Target: a density of 2.940 g/cm³ for Si4Ge (R3m), with a tolerance of 0.007 g/cm³. The setting to vary is the biaxial strain in the (0001) plane, and the calculations use PET-MAD-S 1.6 in UPET 0.3.1. We can only run the calculations at -1.5, -0.75, 0, +0.75 and +1.5 %.

We start at −0.75 % and get 3.010 g/cm³. The current value is too high. From physics, stretching a crystal usually lowers its density. That points us to +0.75 %, and the run gives 2.941 g/cm³. This meets the target of 2.940 g/cm³ within the tolerance. The search is complete.